Setting the minimum direct gap of LaYTa2O8 (C2) by varying the biaxial strain in the (001) plane

We ask at which biaxial strain in the (001) plane the minimum direct gap of LaYTa2O8 (C2) reaches 5.29 eV, within 0.01 eV. We answer this with mBJ calculations in VASP. The geometries come from an earlier relaxation with r2SCAN. Calculations are available only at -1, 0, +1 and +2 %.

The first run, at 0 %, gives 5.26 eV. The first value is too low. To learn which way to move, we run at -1 %. This gives 5.29 eV. The target is met at -1 %, with 5.29 eV. The search used two runs in total.